For ZrSn3C4 (P-43m), the task is to find the strain along [001] under uniaxial stress at which the band gap comes to 1.64 eV, give or take 0.01 eV. The runs were done with PBEsol in the unnamed code. Since the calculations can only be done at 0, +0.5, +1 and +1.5 %, the question really comes down to which of these settings gets closest.

At 0 %, the starting point, the result is 1.67 eV. Starting at an extreme setting has a useful consequence here: the value was too high, so every remaining candidate lies on the same side. The next run used +1 % and returned 1.60 eV. Drawing a straight line through the last two results puts the target at roughly +0.43 %. The closest setting I could use is +0.5 %, and it gives 1.63 eV. This is close enough to the target of 1.64 eV, and the search ends after three runs.